Finding the pressure at which Ta2C (CdI2 type) attains a chosen volume per atom

At what pressure does Ta2C (CdI2 type) reach a volume per atom of 13.71 Å³, within 0.02 Å³? I addressed this with a series of r2SCAN calculations in VASP 6.6.1. Calculations can be carried out only at the following settings: 0, 2.5, 5 and 7.5 GPa.

I began at 0 GPa and obtained 13.84 Å³.

It is known that pressure lowers the volume per atom. As my value so far was too high, I moved to 5 GPa, where the calculation gave 13.60 Å³.

A linear estimate from the last two runs places the target near 2.7 GPa. I therefore ran at 2.5 GPa, the closest setting available, and obtained 13.72 Å³.

This lies within the tolerance around the target of 13.71 Å³, so I ended the search after three runs.